Here we search among 11 crystals of three elements for one with a minimum direct gap of 0.829 eV, within 0.100 eV. Each candidate is calculated in turn with PBE+D3 in GPAW 26.7.0.

The following table summarises what earlier calculations tell us about the formation energy of each candidate.

| candidate | structure | formation energy (eV/atom) |
|---|---|---|
| Ga4Se3S | P3m1 | -0.634 |
| Mg3ZnS4 | P4/mmm | -1.319 |
| Al4Se3S | P3m1 | -0.762 |
| CsBaI3 | cubic perovskite | -1.948 |
| Al2AsP | P3m1 | -0.548 |
| ZnSiN2 | P3m1 | -0.496 |
| CsPbI3 | cubic perovskite | -1.312 |
| Al3SbP2 | P3m1 | -0.407 |
| In4Se3S | P3m1 | -0.559 |
| LiHO | R3m | -1.542 |
| CsSnI3 | cubic perovskite | -1.253 |

Among crystals of three elements, a higher formation energy has mostly gone together with a smaller minimum direct gap in earlier results. This helps us decide which candidate to try. The first candidate is In4Se3S, and its minimum direct gap comes out as 0.361 eV. The result is below the target, so we pick a crystal with a lower formation energy. Al4Se3S, at -0.762 eV/atom, gives 2.120 eV. The straight line through the last two results meets the target at a formation energy of about -0.613 eV/atom, so Ga4Se3S, with -0.634 eV/atom, comes next. It gives 0.846 eV. So this is the crystal in question, and no further candidates need to be checked.